Here the biaxial strain in the (001) plane is varied until the calculated band gap of Zn3P2 (P4_2/nmc) lies within 0.006 eV of 0.684 eV. All runs use r2SCAN in VASP 6.6.1. The available settings are -3, -2, -1 and 0 %, and runs at any other setting are not possible.

A first calculation at 0 % yields 0.696 eV. With the starting setting at the edge of what is available and its result above the target, the search can only proceed in one direction. It moves to -1 %, where the calculation returns 0.682 eV.

This result lies within the tolerance around the target of 0.684 eV, so the search stops here after two runs. If the results are interpolated, exactly 0.684 eV corresponds to a setting of about -0.86 %.